**Searching crystals of three elements for a target effective hole mass**

Here I try to find, out of 11 crystals of three elements, one whose effective hole mass is 3.62 mₑ within 0.09 mₑ. Each candidate is calculated separately with r2SCAN in GPAW 26.7.0. For each candidate, the band gap is available from earlier calculations:

```
candidate  structure  band gap (eV)
LaBiO3         P-3m1            2.8
Si8GeSn3          C2            0.5
CsPt2Te3        R-3m            0.8
AlGaTe2       I4/mcm            0.6
ZnBe2H6         C222            5.7
Mg2Ge3O8        C2/m            4.1
WSnO4           Pnna            1.3
NaBrO3           R3m            3.8
KAlF4          I-4m2            7.5
YScN2         P4/nmm            0.5
ZnCdTe2        P-4m2            1.4
```

I chose candidates with this in mind: among crystals of three elements, earlier results show that the effective hole mass is mostly larger where the band gap is larger.

WSnO4 comes first, and its effective hole mass is 1.85 mₑ. The last result falls short, so I turn to Mg2Ge3O8, whose band gap of 4.1 eV is larger. This gives 2.55 mₑ. Since the value is below the target, I choose ZnBe2H6, whose band gap is larger at 5.7 eV. Its result is 1.11 mₑ. Contrary to the rule of thumb, ZnBe2H6 took the value further from the target. The band gap clearly does not decide everything, and I go on. Since the value is below the target, I choose KAlF4, whose band gap is larger at 7.5 eV. Its result is 3.57 mₑ. KAlF4 gives 3.57 mₑ and so meets the target of 3.62 mₑ, after four runs in all.